Which of 12 crystals that contain cadmium has an elastic constant C13 of 34.3 GPa, within 3.0 GPa? We calculate the elastic constant C13 for one candidate at a time with PBE in SIESTA.

Known values of the mean nearest-neighbour distance from earlier calculations are given for all candidates in the table below.

```
candidate           mean nearest-neighbour distance (Å)
TaCd2BiO6 (R-3)                                  2.0941
NaCdP (P6_3mc)                                   2.6587
CdHgS2 (P-4m2)                                   2.5616
CdSn2S3 (P-3m1)                                  2.8497
Cd2HgTe3 (I-4m2)                                 2.8535
ZnCd2Te3 (I-4m2)                                 2.7936
CdCoO2 (P-4m2)                                   2.0304
CdHgS2 (P4/mmm)                                  2.7748
Cd3HgSeS3 (P3m1)                                 2.5953
CdSnS2 (R-3m)                                    2.8193
CdCu2Sn (P-6m2)                                  2.6023
Mg3Zn2CdSe6 (P3m1)                               2.5652
```

Earlier results for crystals that contain cadmium suggest a rule. Those with a larger mean nearest-neighbour distance mostly show a lower elastic constant C13, and this steers the choice.

1. The first candidate is CdHgS2 (P-4m2). Its elastic constant C13 comes out as 56.1 GPa.
2. We need a lower value and therefore a larger mean nearest-neighbour distance. The next candidate, CdHgS2 (P4/mmm) (2.7748 Å), yields 48.2 GPa.
3. The value is too high. Cd2HgTe3, with a larger mean nearest-neighbour distance of 2.8535 Å, comes next and gives 34.5 GPa.

This crystal is the one that was looked for, and the search ends.